Using VASP with PBE, we search for the pressure that gives Ta5Al2C3 (R-3m) a density of 12.134 g/cm³, accepting any result within 0.040 g/cm³ of this value. Only the settings 0, 4, 8 and 16 GPa are admissible in the runs, which means that the search proceeds over these values alone.

At 0 GPa, the starting point of the search, the result is 11.943 g/cm³.

As the current result is too low and pressure raises the density, the search continues on the side this indicates, with 4 GPa. That run gives 12.161 g/cm³.

That is close enough to the target, so the search stops at this point, having taken two runs.